For Ti3MoN2 (Imm2), the strain along [010] under uniaxial stress is sought at which the uniaxial stress equals 1.7 GPa to within 0.4 GPa. Each run uses PET-OMAD-S in UPET. The available settings are limited to -1.5, -0.75, +0.75 and +1.5 %.

At +1.5 %, the first run yields 3.9 GPa. It is known that more stretching needs more tensile stress. With the value so far too high, the search moves to −0.75 %, which yields −2.4 GPa.

A straight line through the two latest runs meets the target at roughly +0.71 %. The next run is therefore at +0.75 %, the nearest available setting, giving 1.9 GPa. The result lies within the tolerance, so the search stops here.